### Searching crystals that contain sulfur for a target density of states near the Fermi level

Using HSE06 in the unnamed plane-wave code, we calculate the density of states near the Fermi level of 13 crystals that contain sulfur one by one until one reaches 0.487 states/eV per atom, within 0.010 states/eV per atom. Values of the volume per atom for all candidates, known from earlier calculations, are given here.

| candidate | structure | volume per atom (Å³) |
|---|---|---|
| HfS | NiAs type | 16.8 |
| CoS | NiAs type | 12.2 |
| FeCu3Se2S2 | Cmm2 | 20.8 |
| TiS | NiAs type | 14.4 |
| Ti2S | P6_3/mmc | 15.7 |
| Sc3Sb2S | P-3m1 | 22.4 |
| NiS | NiAs type | 13.0 |
| La3Sb2S | P-3m1 | 31.4 |
| VS | NiAs type | 12.9 |
| VS2 | rutile | 16.9 |
| CdPbS2 | P4/mmm | 23.5 |
| Lu3Sb2S | P-3m1 | 25.2 |
| CdSnS2 | P4/mmm | 22.3 |

Earlier data on crystals that contain sulfur show a tendency that helps here. Those with a larger volume per atom mostly have a lower density of states near the Fermi level, and the next candidate is chosen accordingly.

The first calculation, for FeCu3Se2S2, gives a density of states near the Fermi level of 0.293 states/eV per atom.

Since the result lies below the target, we turn to a crystal with a smaller volume per atom. This is NiS, at 13.0 Å³, and it gives 0.487 states/eV per atom.

That is within the tolerance of the target, and this crystal is the one we wanted.